**Finding the biaxial strain in the (001) plane that gives Cs2NaInCl6 (Fm-3m) the wanted mean nearest-neighbour distance**

The question here is what biaxial strain in the (001) plane brings the mean nearest-neighbour distance of Cs2NaInCl6 (Fm-3m) to 2.7404 Å, to within 0.0030 Å. Calculations with PET-OMAD-S+D3(BJ) in UPET answer it. For this check, the available settings are -1.6, -0.8, 0, +0.8 and +1.6 %, so the answer has to come from one of those.

Run 1 at 0 % comes out at 2.7453 Å. The value so far is too high. Since stretching a crystal usually moves its atoms apart, the next run goes to −1.6 %, which gives 2.7195 Å. The target lies between the results at −1.6 % and 0 %, so next is −0.8 %, between them. It gives 2.7325 Å. The target of 2.7404 Å lies between the results for −0.8 % and 0 %, which are neighbouring settings, but neither result is within the tolerance. The closest is 0 %, with 2.7453 Å. A straight line between the two results reaches the target at about −0.31 %.